Question: at which biaxial strain in the (001) plane does the band gap of Ga2AsCl (Pmn2_1) reach 0.60 eV, within 0.02 eV? Calculations with PBEsol in VASP 6.6.1 answer it. The accessible settings are limited to -2, -1, 0, +1 and +2 %.

A first run at 0 % yields 0.85 eV. Since the value is too high and the direction is not yet known, the next run is at +2 %. It gives 0.60 eV. This lies within the tolerance of the target, so no further run is needed. Total: two runs.